**Screening crystals that contain hafnium by band gap**

Goal: a band gap of 0.582 eV, within 0.030 eV, among 9 crystals that contain hafnium. The band gap comes from vdW-DF-C09 calculations in SIESTA 5.4.2, one candidate at a time. All structures had first been relaxed using PBE+D3(BJ).

For all candidates the mean atomic mass is known in advance:

```
candidate          mean atomic mass (u)
HfTeSe (P3m1)                     128.4
ZrHf3Se2S6 (Cm)                    81.4
ZrHfCl8 (P2)                       55.3
Hf2SeS3 (P3m1)                     88.7
Zr2Hf3S10 (C2/m)                   69.2
HfSnSe4 (C2/m)                    102.2
ZrHf2SiSe8 (Amm2)                  92.3
HfTe2 (CdI2 type)                 144.6
HfSnSe2S2 (Pm)                     86.5
```

For crystals that contain hafnium, earlier results suggest that a higher mean atomic mass mostly goes with a smaller band gap, and the choice of candidates follows this.

First candidate: Hf2SeS3, with a band gap of 0.000 eV.

Since the value is too low, a lower mean atomic mass is needed. Zr2Hf3S10 has 69.2 u and gives 0.644 eV.

A linear estimate from the last two results gives a mean atomic mass of about 71.1 u. The closest remaining candidate is ZrHf3Se2S6 (81.4 u). Its result is 0.417 eV.

Summary after three runs: the search found no crystal. With 0.582 eV as the target, the search rule and the results in hand place the wanted mean atomic mass between 69.2 u and 81.4 u, and no remaining candidate has a value there. The closest result was 0.644 eV, for Zr2Hf3S10.